At what biaxial strain in the (001) plane does the minimum direct gap of PbZrO3 (Amm2) reach 2.846 eV, to within 0.004 eV? We answer this with PBEsol calculations in VASP. Since calculations could be done at -1.6, -0.8, 0, +0.8 and +1.6 % only, the question must be answered among these values.

A first calculation at +1.6 % yields 2.780 eV. 0 % comes next, because the first run sat at an extreme of the range and fell short. It gives 2.826 eV.

Fitting a straight line to the last two runs puts the target at about -0.70 %. We take -0.8 %, as close as we can get, and find 2.845 eV. That is close enough to 2.846 eV, and the search stops after three runs.